## MnPt3 (Cu3Au type): the pressure needed for a wanted mean nearest-neighbour distance

The aim is to find the pressure at which MnPt3 (Cu3Au type) has a mean nearest-neighbour distance of 2.760 Å, to within 0.002 Å. I use PBE in the unnamed code. The settings I can compute are limited to 0, 1.5, 3 and 6 GPa.

At 0 GPa, the result is 2.777 Å. Result so far: too high. It is known that pressure usually brings the atoms closer together, which points to 1.5 GPa. That run gives 2.771 Å. Drawing a straight line through the last two results puts the target near 4.2 GPa. At 3 GPa, the nearest setting, I obtain 2.765 Å. Since the last step helped but did not suffice, I go further, to 6 GPa, and obtain 2.753 Å. I found no setting that works. The target of 2.760 Å lies between the results for 3 GPa and 6 GPa, which are neighbours in the list, yet both miss the tolerance. Closest: 3 GPa, with 2.765 Å. Linear interpolation puts the target near 4.3 GPa.

For reference, I give the full list of runs in the order in which they were carried out.

| pressure (GPa) | mean nearest-neighbour distance (Å) |
|---|---|
| 0 | 2.777 |
| 1.5 | 2.771 |
| 3 | 2.765 |
| 6 | 2.753 |